At which thickness of a hydrogen-capped film with (111) faces does Ge (diamond) reach an ionisation energy of 4.43 eV, within 0.01 eV? We determine this by LDA calculations with Quantum ESPRESSO 7.5. For this question, only the settings 9.8, 13, 16.3 and 19.5 Å are open to us in the runs.

The starting point is 16.3 Å, with a result of 4.46 eV.

The value is above the target. A single run does not show the direction, so we try 9.8 Å next and obtain 4.58 eV.

Since the result moved away from the target, we switch sides and run at 19.5 Å, which yields 4.43 eV.

This lies within the tolerance around the target of 4.43 eV, so the search ends after three runs.